The question here is at which pressure the lattice parameter b of TaVMoO8 (Cm) comes within 0.0030 Å of 3.7263 Å. I answered it with r2SCAN calculations in VASP. Only the settings 0, 2.5, 5, 7.5 and 10 GPa are open to calculation here.

At 0 GPa, the first run gives 3.7420 Å. The current value is too high. From physics, pressure usually shortens the lattice parameters. The next setting is therefore 5 GPa, and there the value is 3.7127 Å.

Taking the last two runs and joining them by a straight line gives about 2.7 GPa for the target. Running 2.5 GPa, the closest available, gives 3.7271 Å. I accepted this value, since it lies within the tolerance, and made no further runs.